# Tuning the mean nearest-neighbour distance of AlFe3 (Fm-3m) through the strain along [111] under uniaxial stress

To find where the mean nearest-neighbour distance of AlFe3 (Fm-3m) equals 2.4236 Å within 0.0050 Å, we vary the strain along [111] under uniaxial stress and calculate each setting with PBEsol in the unnamed plane-wave code. We compute this quantity only at -3.6, -2.4, -1.2 and 0 %.

We start at 0 % and obtain 2.4515 Å.

The value so far is too high. Since stretching a crystal usually moves its atoms apart, the next run uses -2.4 %, which gives 2.3901 Å.

The straight line through the two most recent points crosses the target at roughly -1.1 %. Running at -1.2 %, as close as the settings allow, gives 2.4207 Å.

With this value inside the tolerance around the target of 2.4236 Å, the search concludes.

For reference, the table below gives each run in chronological order.

| strain (%) | mean nearest-neighbour distance (Å) |
|---|---|
| 0 | 2.4515 |
| -2.4 | 2.3901 |
| -1.2 | 2.4207 |